# Finding the biaxial strain in the (001) plane that gives Si2Ge3Sn (Cc) a desired volume per atom

We want to find the biaxial strain in the (001) plane at which Si2Ge3Sn (Cc) has a volume per atom of 24.44 Å³, to within 0.05 Å³, using GFN1-xTB calculations in tblite 0.8.0. Calculations are available only at the following settings: -1.5, -0.75, 0, +0.75 and +1.5 %.

The first run, at +0.75 %, gives 24.64 Å³. With the result too high, we can rely on a simple physical fact: stretching a crystal usually gives it more volume. The setting that this suggests next is -0.75 %, and it gives 24.18 Å³. From a linear estimate based on the last two runs, the target should be reached near +0.10 %. The closest setting we can use is 0 %, and it yields 24.41 Å³. Since this agrees with 24.44 Å³ within the tolerance, the search is complete after three runs.

The table below lists every run described above, in the order in which it was carried out.

| strain (%) | volume per atom (Å³) |
|---|---|
| 0.75 | 24.64 |
| -0.75 | 24.18 |
| 0 | 24.41 |